Here we have 8 crystals of space group P3m1. We want one whose density is 6.208 g/cm³, give or take 0.200 g/cm³. The runs use r2SCAN in VASP, one candidate at a time.

The table gives the known mean atomic mass of each candidate.

```json
[
  {"candidate": "ZrNb2MoN4", "mean atomic mass (u)": 54},
  {"candidate": "Al3As2N", "mean atomic mass (u)": 41},
  {"candidate": "InNiCu", "mean atomic mass (u)": 79},
  {"candidate": "ZnCu3S4", "mean atomic mass (u)": 48},
  {"candidate": "Ni3Pt2Si3Ge2", "mean atomic mass (u)": 80},
  {"candidate": "GaIn4B3N8", "mean atomic mass (u)": 42},
  {"candidate": "InAgSn", "mean atomic mass (u)": 114},
  {"candidate": "NbSi2C3", "mean atomic mass (u)": 31}
]
```

Earlier results for crystals of space group P3m1 show a pattern. Those with a higher mean atomic mass mostly have a higher density. We use this to choose the next candidate.

1. First we calculate Al3As2N. Its density is 3.697 g/cm³.
2. The result is too low. A crystal with a higher mean atomic mass should help. We choose InNiCu, at 79 u, and get 9.254 g/cm³.
3. Linear estimate puts the mean atomic mass at about 58 u, so ZrNb2MoN4 (54 u) is next. It gives 8.110 g/cm³.
4. This lies above the target. So we move to a lower mean atomic mass. GaIn4B3N8 has 42 u and gives 6.143 g/cm³.

It is within the tolerance, so the search ends with this crystal.